Search among crystals of four elements for a crystal with a prescribed band gap

It was to be determined which of 15 crystals of four elements has a band gap of 1.73 eV within 0.20 eV. Candidates were calculated one after the other using GPAW 26.7.0 at the HSE06@PBE level. The crystal structures had been relaxed beforehand with PBEsol. For all candidates, the mean atomic mass was known beforehand. The values are given below.

```
candidate,structure,mean atomic mass (u)
HfSiGe2O8,C2,40.0
Rb2TeBr3Cl3,R3m,71.6
Zn2InAgTe4,I-42m,108.0
NaMgHCl2,P2/m,23.8
Sr2TaGaN4,P4mm,60.2
LiZnPS4,I-4,33.1
SrLi2Nb2O7,Cmcm,33.3
La2SeSO,Pmn2_1,81.0
RbKBrF,Pmmm,55.9
Zn2AlGa3O8,R-3m,35.4
Ca6P2TeC,P4/mmm,44.2
ZnAl4CdO8,Cm,29.6
Al3Ga2BSb6,Cm,80.1
Mg6WSO12,R-3,27.7
Al3Ga2InAs6,Pm,65.4
```

For crystals of four elements, it was found earlier that the band gap is mostly smaller where the mean atomic mass is higher. This trend is used in selecting candidates.

A first calculation for RbKBrF gave 5.82 eV. A result above the target was obtained, so Zn2InAgTe4 was selected, having a higher mean atomic mass of 108.0 u. The calculation gave 1.42 eV. Since the last result was too low, a candidate with a lower mean atomic mass was taken. For La2SeSO (81.0 u), 2.99 eV was obtained. The search was ended without a match. From the results obtained so far and the rule by which the search was guided, the mean atomic mass of the wanted crystal is expected to lie between 81.0 u and 108.0 u, but none of the untried candidates falls in that interval. The closest result was obtained for Zn2InAgTe4, with 1.42 eV.